## Screening films with (11-20) faces by electron affinity

Of 9 films with (11-20) faces, we looked for one with an electron affinity of 3.34 eV to within 0.02 eV, calculating the electron affinity with r2SCAN in VASP for one candidate at a time. Before these calculations, the crystal structures were relaxed with PBEsol. Values of band gap for all candidates were already available from earlier calculations:

```json
[
  {"candidate": "Ga2AsN(11-20)", "crystal structure": "P3m1", "film": "5.4 Å", "band gap (eV)": 0.8},
  {"candidate": "SiGeSn2(11-20)", "crystal structure": "R3m", "film": "8.5 Å, H-capped", "band gap (eV)": 1.0},
  {"candidate": "MgCd3Te2S2(11-20)", "crystal structure": "R3m", "film": "4.3 Å", "band gap (eV)": 2.7},
  {"candidate": "MgZnTe2(11-20)", "crystal structure": "R3m", "film": "11.0 Å", "band gap (eV)": 2.5},
  {"candidate": "Pb5TeSe4(11-20)", "crystal structure": "R-3m", "film": "8.7 Å", "band gap (eV)": 1.2},
  {"candidate": "AlBAsN(11-20)", "crystal structure": "R3m", "film": "9.8 Å", "band gap (eV)": 1.0},
  {"candidate": "Si3Ge2Sn(11-20)", "crystal structure": "P3m1", "film": "6.0 Å, H-capped", "band gap (eV)": 1.7},
  {"candidate": "Ge4SnTe4S(11-20)", "crystal structure": "R3m", "film": "4.2 Å", "band gap (eV)": 0.8},
  {"candidate": "GaInSbP(11-20)", "crystal structure": "P3m1", "film": "8.4 Å", "band gap (eV)": 1.2}
]
```

For films with (11-20) faces, a larger band gap had mostly come with a smaller electron affinity in earlier results, so the search followed that trend.

We started with Ga2AsN(11-20), which gave 4.42 eV. The result was above the target, so MgCd3Te2S2(11-20) came next, at a larger band gap of 2.7 eV. It gave 3.33 eV. This crystal was the one sought, which ended the search.